Goal: an effective hole mass of 0.581 mₑ, within 0.070 mₑ, among 12 crystals that contain hafnium. Method GLLB-SC, program GPAW, one crystal per run. Input structures: relaxed with r2SCAN. From earlier calculations, band gap is already available for each candidate:

| candidate | structure | band gap (eV) |
|---|---|---|
| ZrHfSn2S8 | C2/m | 1.295 |
| HfSn3O8 | Cmmm | 4.228 |
| Hf3Ge3N8 | C2 | 3.533 |
| ZrHfSe4 | P2_1/m | 1.380 |
| Hf2Ti2SeS7 | Cm | 0.601 |
| HfTiSi2O8 | Pmmm | 3.522 |
| HfZnN2 | R-3m | 3.101 |
| KScHf2O6 | Amm2 | 6.384 |
| HfSiC2 | R3m | 2.417 |
| Hf3N4 | I-43d | 3.699 |
| Zr3HfO8 | Cmmm | 6.686 |
| HfTi2SiO8 | Pm | 3.759 |

For crystals that contain hafnium, earlier results give a trend: where the band gap is larger, the effective hole mass is mostly larger. The choice of candidates follows this.

1. First candidate: KScHf2O6. Effective hole mass: 2.113 mₑ.
2. Too high, so the search moves to a smaller band gap. HfZnN2, with 3.101 eV, gives 0.640 mₑ.

This crystal fits. No further candidates checked.